**Tuning the density of Al2Ga2AsP3 (Amm2) by share of Ga replaced by In**

The question is at which share of Ga replaced by In the density of Al2Ga2AsP3 (Amm2) comes to 3.553 g/cm³ to within 0.020 g/cm³. It is answered by calculations with GFN1-xTB in tblite 0.8.0. The available settings are limited to 0, 25, 50 and 75 %, and each run uses one of these.

First setting: 50 %. Result: 3.715 g/cm³. With the result above the target and only one point available, a probe at 75 % follows and yields 3.842 g/cm³. A straight line through the last two runs reaches the target at about 18 %. The nearest available setting is 25 %, which gives 3.563 g/cm³. This meets the target of 3.553 g/cm³ within the tolerance, and the search stops here.